## Search among crystals that contain sulfur for a target shear modulus

The target was a shear modulus of 88 GPa, within 2 GPa, among 12 crystals that contain sulfur. Calculations used MACE-MPA-0 in MACE 0.3.16, one candidate at a time.

The table below records the volume per atom of each candidate, taken from earlier calculations.

```
candidate          volume per atom (Å³)
Zn3HgTe2S2 (P3m1)                26.385
Mg2Zn2TeS3 (Amm2)                24.073
Ba2Hf2S3O3 (Fmmm)                19.798
Cd2SeSO8 (Amm2)                  14.604
NbS (I4_1md)                     15.523
ZnIn4CdS8 (F-43m)                22.848
Na6S5O (P3)                      22.652
ZnBeS2 (P-4m2)                   17.204
HfTiS4 (Cmmm)                    21.095
RuPbSO2 (P4/mmm)                 16.019
Pb2SeS (Imma)                    28.768
GaTlCu2S4 (I-42m)                20.953
```

Among crystals that contain sulfur, a larger volume per atom had mostly gone with a lower shear modulus in earlier results. The search used this as a guide, within crystals that contain sulfur only.

1. For Na6S5O, the first candidate, the result was 12 GPa.
2. The result lay below the target. The next candidate, NbS, had a smaller volume per atom (15.523 Å³) and gave 88 GPa.

The match was found here, after two runs.